### Looking for the biaxial strain in the (001) plane that gives GaP (zinc blende) the wanted mean nearest-neighbour distance

This search looks for the biaxial strain in the (001) plane that brings the mean nearest-neighbour distance of GaP (zinc blende) to 2.406 Å (tolerance 0.001 Å). Calculations use PBE in VASP. The available settings are limited to 0, +0.8, +1.6 and +2.4 %, and the answer must be sought among these.

The first run, at 0 %, gives 2.383 Å. With the value too low and knowing that stretching a crystal usually moves its atoms apart, we step over to +1.6 %. That run gives 2.398 Å. From a straight line through the two latest results, the target should be near +2.45 %. At +2.4 %, the closest option, the result is 2.406 Å. That matches 2.406 Å within the tolerance. Search finished.